For TaWAs2Cl2 (P-6m2), the pressure that gives a lattice parameter a of 3.0381 Å, within 0.0030 Å, is sought with r2SCAN+D3(BJ) calculations in the unnamed code. Runs can be made at 0, 2, 4, 6 and 8 GPa and at no other settings.

The first run, at 6 GPa, gives 2.9855 Å. So far the result is too low, and pressure usually shortens the lattice parameters. The search therefore moves to 2 GPa: 3.0180 Å. The last two runs, joined by a straight line, point to about -0.5 GPa. 0 GPa is the closest available and gives 3.0390 Å. That is close enough to 3.0381 Å, within tolerance, so no further run is made.